# Biaxial strain in its plane and the film height of PbIF (single layer)

For PbIF (single layer), which biaxial strain in its plane gives a film height of 6.032 Å, within 0.010 Å? Each run is a PBEsol calculation in VASP. Only the following settings are available: -1.5, -0.75, 0, +0.75 and +1.5 %.

The search begins at 0 %, with a result of 6.145 Å. A second run is needed to find the direction, since the value is too high. At +1.5 % it gives 5.998 Å.

Between 0 % and +1.5 % the value crosses the target. The run at +0.75 % gives 6.072 Å. No setting meets the tolerance. +0.75 % and +1.5 % are neighbouring settings. The target 6.032 Å lies between their results, but neither result is close enough. The closer one is +1.5 %, with 5.998 Å. A straight line between the two results reaches the target at about +1.16 %.